**Search among crystals of space group Cm for a target effective hole mass**

To identify which of 11 crystals of space group Cm reaches an effective hole mass of 3.782 mₑ, within 0.020 mₑ, the candidates are calculated in turn with PBE+D3(BJ) in GPAW. All calculations were performed on structures relaxed with PBEsol. For each candidate, the minimum direct gap from earlier calculations is shown in the table.

```
candidate,minimum direct gap (eV)
AlGaIn2Se6,1.21
AlGaSe3,1.00
Al4AsP3,1.70
Ga4In2AsP5,0.61
MgZnCd2Te4,1.13
Al3GaSb3As,0.46
Ga5As2P3,1.33
Mg3CdTe4,1.84
AlGaO3,3.42
Be3CdTe4,2.12
Al5As2P3,1.83
```

For crystals of space group Cm, a larger minimum direct gap has mostly been found together with a larger effective hole mass. The next candidate is chosen on this basis.

Al5As2P3 is calculated first and yields 0.311 mₑ. This is too low, so a crystal with a larger minimum direct gap is taken next: AlGaO3, with 3.42 eV. It gives 3.779 mₑ. The target value of 3.782 mₑ is reached with this crystal, after two runs in total.